**Mo2TeSeS2 (P3m1): the biaxial strain in the (0001) plane for a given band gap**

Wanted is the biaxial strain in the (0001) plane at which the band gap of Mo2TeSeS2 (P3m1) comes to 0.42 eV, give or take 0.01 eV. The answer comes from calculations with LDA in Quantum ESPRESSO 7.5. The crystal structures used here were relaxed beforehand with PBE+D3(BJ). Results can be obtained at -3, -1.5, 0 and +1.5 % only.

The search starts at −3 %. The result is 0.48 eV. At the extreme setting of the first run, the value is too high. This leaves settings on one side only. The search moves to 0 %. It gives 0.38 eV. Joined by a straight line, the last two runs reach the target at about −1.2 %. So the next run is at −1.5 %, the nearest setting available. It gives 0.42 eV. This is within the tolerance. The search ends.